# Crystals that contain silicon: locating a crystal with a chosen elastic constant C11

We look among 9 crystals that contain silicon for one with an elastic constant C11 of 90 GPa, within 8 GPa. The elastic constant C11 is calculated for one candidate at a time, with PBE+D3(BJ) in the unnamed plane-wave code. Earlier calculations give the mean nearest-neighbour distance of each candidate:

| candidate | mean nearest-neighbour distance (Å) |
|---|---|
| SiSeS (P3m1) | 2.372 |
| SiSnS4 (P-4m2) | 2.295 |
| SiGeS4 (P-4m2) | 2.202 |
| TiSiS4 (P-4m2) | 2.216 |
| ScInSiS (P3m1) | 2.560 |
| ZnSiN2 (R3m) | 1.779 |
| MgSiN2 (R3m) | 1.782 |
| Mg2SiSnO6 (R3) | 1.885 |
| SiPbS4 (P-4m2) | 2.344 |

Earlier results for crystals that contain silicon show that a larger mean nearest-neighbour distance mostly goes with a lower elastic constant C11. This guides the choice.

For SiSnS4, the first candidate, the elastic constant C11 is 132 GPa.

Since the value is too high, we try SiSeS. Its mean nearest-neighbour distance of 2.372 Å is larger. The result is 183 GPa.

SiSeS breaks the rule of thumb. Its result lies further from the target. Other factors besides mean nearest-neighbour distance matter. The search continues. Since the value is too high, we try ScInSiS. Its mean nearest-neighbour distance of 2.560 Å is larger. The result is 91 GPa.

The tolerance is met. The search is complete after three runs.